**Screening crystals that contain rhodium by transverse speed of sound**

The aim is to find, among 11 crystals that contain rhodium, one whose transverse speed of sound comes to 2.7 km/s, within 0.1 km/s. I ran PET-OMat-S in UPET 0.3.1 for one candidate at a time.

Each candidate's volume per atom is known from earlier calculations and is given in the following table.

| candidate | structure | volume per atom (Å³) |
|---|---|---|
| Al5RhW2 | P4/mmm | 15.1 |
| Al3NiCuRh | Amm2 | 13.0 |
| Al4NiRhRu2 | Pmm2 | 13.2 |
| AlRh | NiAs type | 14.2 |
| Co9Rh | Amm2 | 11.2 |
| Al4RhIr3 | Im-3m | 13.7 |
| NiRhRu | P3m1 | 13.0 |
| CuRh | Cm | 13.2 |
| Sc4Fe3CoRh4 | P2/m | 15.4 |
| SmInRh2Bi | I4mm | 23.0 |
| NiAgRh2 | I4/mmm | 14.2 |

The choice of candidates follows earlier results for crystals that contain rhodium: there, those whose volume per atom is larger mostly have a transverse speed of sound that is lower.

1. For the first candidate, Al4NiRhRu2, I obtained 3.8 km/s.
2. The result was above the target, so the next run was Sc4Fe3CoRh4, with its larger volume per atom of 15.4 Å³. It gave 2.8 km/s.

The value is close enough to 2.7 km/s, so this crystal is the one I wanted, found after two runs.